### Finding the pressure that gives Cd3Ni4Ge3 (P2/m) a chosen change in volume per atom

We look for the pressure that brings the change in volume per atom of Cd3Ni4Ge3 (P2/m) to −10.603 %, within 0.400 %, using PBEsol calculations in SIESTA. Only the settings 5, 10, 15 and 20 GPa are available for runs.

A first run at 15 GPa yields −8.510 %.

This is too high, and one run does not show which way to go. A second run at 10 GPa gives −6.101 %.

A linear estimate from the last two runs gives about 19.3 GPa. The next run uses the nearest setting, 20 GPa, and gives −10.588 %.

This matches the target of −10.603 % within the tolerance, so the search ends after three runs.